For Si3Ge3N8 (Imm2), we want to find the biaxial strain in the (001) plane at which the mean nearest-neighbour distance comes to 1.860 Å, within 0.001 Å. We answer this with calculations using LDA in GPAW 26.7.0. We cannot choose any setting we like here. The only ones we can run are -1.5, 0, +1.5 and +3 %.

As a starting point we choose 0 %, and the calculation gives 1.848 Å.

The value so far is too low. We know that stretching a crystal usually moves its atoms apart, so the next setting should lie on the side this points to. We try +1.5 %, which gives 1.856 Å.

The value moved toward the target without reaching it. The next run goes further, to +3 %, and gives 1.860 Å.

We have reached 1.860 Å within the tolerance, and the search ends here.